### Target volume per atom for Ti4AlN3 (P6_3/mmc): a search over biaxial strain in the (0001) plane

At which biaxial strain in the (0001) plane does the volume per atom of Ti4AlN3 (P6_3/mmc) come to 11.526 Å³, within 0.020 Å³? Calculations with CHGNet 0.3.0, run in the chgnet package, are used to settle this. No runs can be made between the listed settings, which are -1.6, -0.8, 0, +0.8 and +1.6 %.

At 0 %, the starting point, the result is 11.443 Å³.

The latest result is too low. The next setting is taken from the side indicated by the fact that stretching a crystal usually gives it more volume, so the search proceeds to +0.8 %, where the value is 11.524 Å³.

This result lies within the tolerance around the target of 11.526 Å³, so the search stops here after two runs.